The question is at which biaxial strain in the (100) plane the mean nearest-neighbour distance of Cd5TeSe2S2 (I-4m2) reaches 2.5846 Å, within 0.0010 Å. Calculations with Stillinger-Weber in LAMMPS 22 Jul 2025 answer it. No runs can be made at settings other than -0.75, 0, +0.75 and +1.5 %.

The first setting is +0.75 %. It yields 2.6003 Å.

The last result was too high. It follows from physics that stretching a crystal usually moves its atoms apart. The search accordingly proceeds to −0.75 %. The run gives 2.5839 Å.

This value is within the tolerance around the target of 2.5846 Å. The search is complete after two runs.